For Ca3LiMgB3N6 (R-3m), we search for the biaxial strain in the (0001) plane that gives a maximum zone-centre phonon frequency without LO shift of 1722.6 cm⁻¹ within 2.0 cm⁻¹. The calculations use PBEsol in the unnamed plane-wave code. Only the settings 0, +1.2, +2.4 and +3.6 % are open to calculation.

The search begins at 0 %, where the result is 1761.6 cm⁻¹.

A first result above the target at the outermost setting leaves only one direction open. The search therefore turns to +2.4 % and finds 1734.4 cm⁻¹.

The last two runs, joined by a straight line, point to about +3.4 %. At +3.6 %, the nearest available setting, the result is 1721.3 cm⁻¹.

The result meets the target within the tolerance, and the search stops after three runs.